The question is which of 9 crystals of space group C2/m has a mean nearest-neighbour distance of 2.17 Å, within 0.03 Å. The mean nearest-neighbour distance is calculated for one candidate at a time with SevenNet-l3i5 in SevenNet 0.13.0. Known in advance, the mean atomic mass of the candidates is shown below.

| candidate | mean atomic mass (u) |
|---|---|
| NiPdTe4 | 112.6 |
| Sn7Se5S2 | 92.1 |
| FeRu | 78.5 |
| NaFeO2 | 27.7 |
| Al10GaInN12 | 25.9 |
| KCu7O4 | 45.7 |
| Al3Ir | 68.3 |
| Mg2ZnCdO4 | 36.3 |
| Ca4TeCI2 | 69.2 |

Earlier results for crystals of space group C2/m show that those with a higher mean atomic mass mostly have a larger mean nearest-neighbour distance, and this guides the choice. For Sn7Se5S2, the first candidate, the mean nearest-neighbour distance comes out as 2.96 Å. Since the result is above the target, the next candidate has a lower mean atomic mass. The choice is NaFeO2 (27.7 u), which gives 2.16 Å. Its value matches the target of 2.17 Å within the tolerance, so the search ends here.